## CaZn4Cu (Cmmm): the biaxial strain in the (001) plane needed for a target density

Calculations with PBEsol in VASP determine at which biaxial strain in the (001) plane the density of CaZn4Cu (Cmmm) reaches 6.067 g/cm³, to within 0.010 g/cm³. The accessible settings are limited to -0.75, 0, +0.75 and +1.5 %.

A first calculation at 0 % returns 6.200 g/cm³. The current value is too high, and stretching a crystal usually lowers its density. This points to +0.75 % as the next setting. It gives 6.129 g/cm³.

Drawing a straight line through the last two points puts the target near +1.40 %. At +1.5 %, the nearest available setting, the value is 6.064 g/cm³. The target is reached at +1.5 % with 6.064 g/cm³, after three runs in total.